Using GPAW with HSE06@PBE, we search for the biaxial strain in the (100) plane at which AlBN2 (Cm) has a band gap of 4.134 eV, to within 0.020 eV. Structural relaxation was done in a separate step with PBEsol, ahead of these calculations. Runs can be done at -1.6, -0.8, 0, +0.8 and +1.6 %, but not at any setting in between or beyond.

We start at 0 % and get 4.277 eV. We are above the target, and with only one run we cannot say which way to go. Trying -0.8 % gives 4.463 eV. From a straight line through the two latest results, the target should be reached at about +0.62 %. Running at +0.8 %, the nearest option, gives 4.145 eV. This result is close enough, so no further runs are needed.